Among 13 crystals of space group P-3m1, the aim was to find one whose volume per atom is 31.64 Å³, give or take 0.80 Å³. Each candidate was calculated in turn with rev-vdW-DF2, using Quantum ESPRESSO 7.5. The table below lists each candidate together with its mean atomic mass, known beforehand.

```
candidate	mean atomic mass (u)
PtSn3Se8	98.58
ZrHf2S6	71.17
BSbN2	40.15
GaCCl	39.06
Ba2Bi2Se5	120.83
GaCBr	53.88
Ga2Ge2Te5	102.52
AgAuB2C2	58.41
Al2Ge2Te5	93.02
FeBN2	23.67
GaCI	69.54
WTeSe	130.14
Ge2Bi2Te5	133.47
```

I chose candidates with one trend in mind: in earlier results for crystals of space group P-3m1, those with a higher mean atomic mass tend to have a larger volume per atom. I started with GaCI, which came out at 19.95 Å³. Since the result is below the target, I picked WTeSe, whose mean atomic mass is higher, at 130.14 u. It came out at 23.06 Å³. Being below the target, this pointed towards a higher mean atomic mass, so I took Ge2Bi2Te5 next, with a mean atomic mass of 133.47 u, and got 31.17 Å³. So this is the crystal in question, and the search ended after three runs.